Let's search 12 crystals that contain tin for one whose volume per atom comes to 14.614 Å³, within 0.600 Å³, calculating one candidate at a time with SevenNet-l3i5 in SevenNet 0.13.0.

For every candidate, we already know the mean atomic mass, listed here:

| candidate | structure | mean atomic mass (u) |
|---|---|---|
| MgSnPb4S6 | P2/m | 97.0 |
| BaSnO3 | cubic perovskite | 60.8 |
| Sn5Pb3 | C222 | 151.9 |
| SnPb2O4 | P4_2/mbc | 85.3 |
| Hf2Sn3O10 | R-3m | 58.2 |
| InCuSn | P3m1 | 99.0 |
| ZrSnO4 | I4_1/a | 45.7 |
| Cu3Ag3Sn2 | Pmm2 | 94.0 |
| CuAuSn8 | C222 | 121.0 |
| MoSnO5 | Amm2 | 42.1 |
| Si2GeSnO8 | Cmm2 | 31.3 |
| TiSnPb2O6 | R3m | 67.7 |

Because earlier results for crystals that contain tin show a higher mean atomic mass mostly paired with a larger volume per atom, the mean atomic mass guides which candidate to try. First up is ZrSnO4, at 11.940 Å³. The result lies below the target. The next candidate therefore has a higher mean atomic mass, namely BaSnO3 at 60.8 u, and gives 14.686 Å³. So this is the crystal we were looking for.